The aim is to identify which of 10 crystals of space group R-3m has a minimum direct gap of 1.4 eV, within 0.1 eV. The minimum direct gap is calculated for one candidate at a time with r2SCAN+D3(BJ) in the unnamed plane-wave code. The mean atomic mass is known for all candidates, as shown in the table.

```
candidate,mean atomic mass (u)
CdCN2,38
ZrS2,52
Bi2TeSe2,141
ScAuO2,68
ZrO2,41
LiScO2,21
ZrSe2,83
Bi2TeS2,122
La2SeCl2F2,67
Sb2Te3,125
```

In earlier results for crystals of space group R-3m, the mean atomic mass and the minimum direct gap mostly move in opposite directions: a higher mean atomic mass goes with a smaller minimum direct gap. This trend is used in selecting the next candidate.

A first calculation for Bi2TeSe2 gave a minimum direct gap of 1.0 eV. Being below the target, the result points to a lower mean atomic mass. For Sb2Te3 (mean atomic mass 125 u), the calculation gave 0.3 eV. The value obtained for Sb2Te3 runs counter to the rule of thumb, indicating that the mean atomic mass is not all that matters. The search is therefore continued. As the last result is too low, ZrSe2, with a lower mean atomic mass (83 u), was calculated next and gave 1.4 eV. With this result inside the tolerance, the search among the crystals was concluded after three runs.